### Finding a target change in volume per atom among yttrium-doped crystals

It is to be determined which of 11 yttrium-doped crystals reaches a change in volume per atom of -1.998 %, with a tolerance of 0.200 %. The calculations are run one candidate at a time in Quantum ESPRESSO 7.5, with PBEsol.

From earlier calculations, the following values of distance to the site's neighbours are available for the candidates:

```
candidate   crystal structure                     defect  mean distance to neighbours (Å)
Ba2CuHgO4              P4/mmm  Y-doped, cell of 32 atoms                           2.4527
LaCu2                  P6/mmm  Y-doped, cell of 36 atoms                           3.0369
SrPd2As2               I4/mmm  Y-doped, cell of 25 atoms                           3.2990
ScGaN2                   R-3m  Y-doped, cell of 28 atoms                           2.2896
BaPd2As2               I4/mmm  Y-doped, cell of 25 atoms                           3.3777
SnO2                 P4_2/mnm  Y-doped, cell of 24 atoms                           2.2046
La2MnCoSi2              P-4m2  Y-doped, cell of 24 atoms                           2.9528
Zr3HfO8                  Amm2  Y-doped, cell of 24 atoms                           2.2791
KLaO2                    R-3m  Y-doped, cell of 28 atoms                           2.3192
HfW2              cubic Laves  Y-doped, cell of 24 atoms                           3.1914
BaSi2                  P6/mmm  Y-doped, cell of 36 atoms                           3.3083
```

The candidates were chosen with the help of a trend seen in earlier results for yttrium-doped crystals: where the distance to the site's neighbours is larger, the change in volume per atom is mostly smaller.

First, Y-doped SnO2 is tried, giving 3.397 %. Since the value is too high, a larger distance to the site's neighbours is looked for. Y-doped BaPd2As2 (3.3777 Å) is chosen and gives -2.596 %. Following a straight line through the last two results, a distance to the site's neighbours of about 3.2606 Å should fit. Y-doped SrPd2As2, with 3.2990 Å, is the nearest remaining and gives -1.434 %. Fitting a straight line to the last two results gives a distance to the site's neighbours of about 3.3372 Å. So Y-doped BaSi2 is next, at 3.3083 Å. Its result is -1.921 %. This crystal matches the target of -1.998 % within the tolerance and is taken as the result of the search.